## Target density for MgZnO2 (Cm) and the biaxial strain in the (001) plane that yields it

Target: a density of 4.43 g/cm³ for MgZnO2 (Cm), within 0.01 g/cm³. The biaxial strain in the (001) plane is varied. Runs use LDA in SIESTA. Runs are available only at -1.5, -0.75, 0, +0.75 and +1.5 %.

At -0.75 %, the first run gives 4.40 g/cm³.

The value so far is too low. Since stretching a crystal usually lowers its density, the next setting is -1.5 %. It gives 4.43 g/cm³. This meets the target of 4.43 g/cm³. No further runs.